Finding the biaxial strain in the (001) plane that gives ZnO (rock salt) a wanted electronic permittivity

The aim is to find the biaxial strain in the (001) plane at which ZnO (rock salt) has an electronic permittivity of 5.388, to within 0.006. Runs are made with PBEsol in VASP. Only the following settings can be run: -1.6, -0.8, 0, +0.8 and +1.6 %.

A first calculation at +1.6 % gives 5.474. First run: extreme setting, value too high. Only the settings on one side remain, so +0.8 % comes next. Result: 5.449.

Drawing a straight line through the last two points puts the target near −1.15 %. We run at −0.8 %, the closest setting, and get 5.386. Since this lies within the tolerance, the setting is accepted and the search ends.